## Screening crystals that contain silicon for maximum zone-centre phonon frequency without LO shift

This section identifies which of 11 crystals that contain silicon has a maximum zone-centre phonon frequency without LO shift of 459.2 cm⁻¹, within 20.0 cm⁻¹. The maximum zone-centre phonon frequency without LO shift is calculated for one candidate at a time with PET-MAD-S 1.6 in UPET. The table below lists the candidates together with their known mean atomic mass.

| candidate | structure | mean atomic mass (u) |
|---|---|---|
| NbSi2C3 | P3m1 | 30.9 |
| Si7Ge5 | Cm | 46.6 |
| TaNb2Si3C6 | P3m1 | 43.6 |
| ZrTiSiGe | Pmmm | 60.0 |
| Si5Ge2Pb5 | Pmm2 | 110.1 |
| Si4Ge2SnC3 | R3m | 41.2 |
| BaAl4Si3 | P4/mmm | 41.2 |
| ZrTa2SiC4 | P3m1 | 66.2 |
| CdIrSi3 | I4mm | 77.8 |
| ZrHf2TiSi4 | Pmm2 | 76.1 |
| Hf2CuAuSi4 | P-4m2 | 91.2 |

The choice of candidates rests on a trend seen in earlier results for crystals that contain silicon, where a higher mean atomic mass mostly comes with a lower maximum zone-centre phonon frequency without LO shift.

1. The first candidate is Hf2CuAuSi4, with a maximum zone-centre phonon frequency without LO shift of 338.7 cm⁻¹.
2. This is too low, so a crystal with a lower mean atomic mass is taken next: CdIrSi3, whose mean atomic mass is 77.8 u. It gives 448.8 cm⁻¹.

This crystal is therefore the one sought, and the search ends.